### Mean nearest-neighbour distance of Ga2In2TeSe3 (P3m1) as a function of biaxial strain in the (0001) plane

Goal: find the biaxial strain in the (0001) plane at which the mean nearest-neighbour distance of Ga2In2TeSe3 (P3m1) reaches 2.591 Å, within 0.001 Å. Calculations with LDA in SIESTA 5.4.2 are used to answer this. Only 0, +0.5, +1 and +1.5 % are available as settings for the runs.

The search starts at 0 %, which gives 2.583 Å.

Current result is too low, and stretching a crystal usually moves its atoms apart. That points to +0.5 %, which comes out at 2.587 Å.

From the last two runs, a linear estimate gives roughly +1.00 %. The closest setting that can be run is +1 %, and it yields 2.591 Å.

This meets the tolerance. Search finished.

For reference, here are the runs above in the sequence they were carried out.

| strain (%) | mean nearest-neighbour distance (Å) |
|---|---|
| 0 | 2.583 |
| 0.5 | 2.587 |
| 1 | 2.591 |